# Finding a target change in volume per atom among arsenic-doped crystals that contain carbon

GFN1-xTB calculations in tblite 0.8.0 are used to find, among 9 arsenic-doped crystals that contain carbon, one with a change in volume per atom of −0.56 %. A result within 0.10 % counts as a match. Candidates are calculated one by one.

Earlier calculations give the distance to the site's neighbours of each candidate. They are listed below.

```
candidate  crystal structure                                                                 defect  mean distance to neighbours (Å)
Si3C                   P-4m2    As-doped, +1.2% biaxial strain in the (001) plane, cell of 32 atoms                           2.3699
Ge3C5                  P-43m                                             As-doped, cell of 64 atoms                           2.0238
Si4Ge3C                P-43m                                             As-doped, cell of 32 atoms                           2.4394
Si4GeC5                   Cm                                             As-doped, cell of 30 atoms                           2.2748
SiC5                    P3m1  As-doped, +0.75% biaxial strain in the (0001) plane, cell of 54 atoms                           1.9219
SiC                 wurtzite   As-doped, +1.5% biaxial strain in the (0001) plane, cell of 36 atoms                           2.2736
Ge3C                   P-3m1                                             As-doped, cell of 32 atoms                           2.4376
Ti4GeC3                P-43m                                             As-doped, cell of 32 atoms                           2.4415
Si3Ge3C2                 R3m                                             As-doped, cell of 32 atoms                           2.4383
```

Among arsenic-doped crystals that contain carbon, those with a larger distance to the site's neighbours mostly have a smaller change in volume per atom. The search uses this as a guide.

As-doped Ge3C5 is calculated first. It gives 0.06 %. Above the target. The search turns to As-doped SiC, whose distance to the site's neighbours is 2.2736 Å, a larger value. Its result is 1.83 %. As-doped SiC did not behave as the rule of thumb expects. Its result went further from the target. So the distance to the site's neighbours alone does not decide. Being too high, this points towards a larger distance to the site's neighbours. The candidate As-doped Ti4GeC3, with a distance to the site's neighbours of 2.4415 Å, gives −2.03 %. The last two points, joined by a straight line, reach the target near a distance to the site's neighbours of 2.3776 Å. As-doped Si3C is the nearest candidate left (2.3699 Å). It gives −0.51 %. That is close enough to −0.56 %. This crystal is the one looked for.